# Protocol: finding a chosen minimum direct gap within a set of crystals of space group P-4m2 that contain tellurium

The task is to find, among 11 crystals of space group P-4m2 that contain tellurium, one with a minimum direct gap of 0.96 eV ± 0.06 eV. Candidates are calculated one after another with HSE06 in VASP. The structures used here had been relaxed beforehand with a different method, PBEsol. As a guide, the mean atomic mass of each candidate, already known, is listed in the following table.

\begin{tabular}{lr}
\hline
candidate & mean atomic mass (u) \\
\hline
In3AgSb2Te2 & 119 \\
Zn2TeS & 73 \\
Mg2TeS & 52 \\
LiIn3Sb2Te2 & 106 \\
NaMgCuTe2 & 73 \\
NaZnCuTe2 & 81 \\
CdPbTe2 & 144 \\
KIn3Sb2Te2 & 110 \\
HgCdTe2 & 142 \\
NaIn3P2Te2 & 86 \\
LiIn3P2Te2 & 84 \\
\hline
\end{tabular}

The choice of candidates is guided by a trend seen in earlier results for crystals of space group P-4m2 that contain tellurium: where the mean atomic mass is higher, the minimum direct gap is mostly smaller.

1. The first run is for In3AgSb2Te2 and gives 0.50 eV.
2. Because the last result falls short of the target, LiIn3Sb2Te2 is taken next for its lower mean atomic mass of 106 u. Its result is 0.96 eV.

This crystal is the one that was looked for, so the search ends here.